The task: find the strain along [001] under uniaxial stress at which Si4Ge5Sn (Cm) has a mean nearest-neighbour distance of 2.4335 Å, give or take 0.0006 Å. Each trial is a PBEsol calculation run in GPAW. Keep in mind that results can be obtained for 0, +0.8, +1.6 and +2.4 % only, so those are the settings we can check.

At 0 %, the first calculation gives 2.4217 Å. The current value is too low, and stretching a crystal usually moves its atoms apart. Both together point to +1.6 % as the next setting. Running it gives 2.4304 Å. A straight line through the last two runs reaches the target at about +2.17 %. The nearest available setting is +2.4 %, and it gives 2.4334 Å. The result falls within the tolerance, so the search is finished after three runs.